The question is which of 12 films with (010) faces has a minimum direct gap of 4.134 eV, within 0.070 eV. We calculate the minimum direct gap with r2SCAN in the unnamed code, one candidate at a time. From earlier calculations, we already know the mean nearest-neighbour distance of each candidate:

<table>
<tr><th>candidate</th><th>crystal structure</th><th>film</th><th>mean nearest-neighbour distance (Å)</th></tr>
<tr><td>Al2Ga3InSb6(010)</td><td>Cm</td><td>13.1 Å</td><td>2.665</td></tr>
<tr><td>Al5As2P3(010)</td><td>Imm2</td><td>9.8 Å</td><td>2.372</td></tr>
<tr><td>GaInAsP(010)</td><td>Cm</td><td>6.2 Å</td><td>2.432</td></tr>
<tr><td>GaIn3P4(010)</td><td>Cm</td><td>6.1 Å</td><td>2.443</td></tr>
<tr><td>In5Sb2AsP2(010)</td><td>Cm</td><td>6.5 Å</td><td>2.617</td></tr>
<tr><td>AlGa2AsP2(010)</td><td>–</td><td>12 Å, As at the surface</td><td>2.356</td></tr>
<tr><td>OsP2(010)</td><td>Pnnm</td><td>5.9 Å</td><td>2.242</td></tr>
<tr><td>Li3AlGa2Se3S3(010)</td><td>Cm</td><td>16.5 Å</td><td>2.410</td></tr>
<tr><td>NbVO5(010)</td><td>Cm</td><td>5.5 Å</td><td>1.732</td></tr>
<tr><td>Li3Al2GaO6(010)</td><td>C2/m</td><td>12.8 Å</td><td>1.908</td></tr>
<tr><td>AgSbSe(010)</td><td>Pnma</td><td>4.3 Å</td><td>2.546</td></tr>
<tr><td>ZrGeO4(010)</td><td>Cmmm</td><td>10.1 Å</td><td>1.938</td></tr>
</table>

For films with (010) faces, the mean nearest-neighbour distance and the minimum direct gap have mostly moved in opposite directions in earlier results: a larger mean nearest-neighbour distance, a smaller minimum direct gap. That tells us where to look next. First we calculate GaIn3P4(010). The result is 1.080 eV. We're under the target, so the next candidate should have a smaller mean nearest-neighbour distance. Li3Al2GaO6(010) has 1.908 Å, and it comes out at 4.169 eV. So this crystal is the match, and the search ends after two runs.